Calculations with SevenNet-0 in SevenNet 0.13.0, one candidate at a time, are used to find which of 12 crystals that contain oxygen has a density of 7.76 g/cm³, within 0.20 g/cm³. To guide the search, we use the mean atomic mass of each candidate, which is already available:

| candidate | structure | mean atomic mass (u) |
|---|---|---|
| ZnAl4CdO8 | Amm2 | 30 |
| ScGaAu2O4 | P-3m1 | 72 |
| Y2O3 | R-3c | 45 |
| MgZn3Cd2O6 | C2 | 45 |
| MgCd7O8 | P3m1 | 59 |
| TaNbO4 | P2_1/c | 56 |
| ZnSnO3 | R3c | 46 |
| K2NbVO6 | Fm-3m | 32 |
| HfGeO3 | Amm2 | 60 |
| SrZrAl2O6 | P4/mmm | 33 |
| TaPb2BiO6 | Fm-3m | 90 |
| MgGeO3 | Cm | 29 |

Among crystals that contain oxygen, a higher mean atomic mass mostly goes with a higher density, according to earlier results. This helps us choose the next candidate.

Our first choice is ZnAl4CdO8, which gives 5.23 g/cm³. The value falls short, which points to a crystal with a higher mean atomic mass. For TaNbO4 (mean atomic mass 56 u) the calculation yields 7.69 g/cm³. This crystal meets the requirement, and we stop here after two runs.